## The density of crystals of the CsCl type and the search for a target value

I wanted to find out which of 12 crystals of the CsCl type had a density of 5.7 g/cm³, within 0.5 g/cm³. The candidates were calculated one at a time with SCAN in VASP 6.6.1.

The following table lists the candidates with their mean atomic mass, which did not need to be calculated.

```json
[
  {"candidate": "AlNi", "mean atomic mass (u)": 42.8},
  {"candidate": "SrHg", "mean atomic mass (u)": 144.1},
  {"candidate": "CoW", "mean atomic mass (u)": 121.4},
  {"candidate": "AlCo", "mean atomic mass (u)": 43.0},
  {"candidate": "AlPd", "mean atomic mass (u)": 66.7},
  {"candidate": "ReW", "mean atomic mass (u)": 185.0},
  {"candidate": "CoSi", "mean atomic mass (u)": 43.5},
  {"candidate": "AlPt", "mean atomic mass (u)": 111.0},
  {"candidate": "NiPt", "mean atomic mass (u)": 126.9},
  {"candidate": "LiNb", "mean atomic mass (u)": 49.9},
  {"candidate": "ZrRh", "mean atomic mass (u)": 97.1},
  {"candidate": "CsI", "mean atomic mass (u)": 129.9}
]
```

Since earlier results for crystals of the CsCl type mostly paired a higher mean atomic mass with a higher density, this was used to decide which candidate to try. I started with NiPt, which gave 16.8 g/cm³. To bring the value down, a candidate with a lower mean atomic mass was needed. The choice was AlNi, at 42.8 u, and its result was 6.1 g/cm³. This identified the crystal that had been sought, so no more candidates were checked.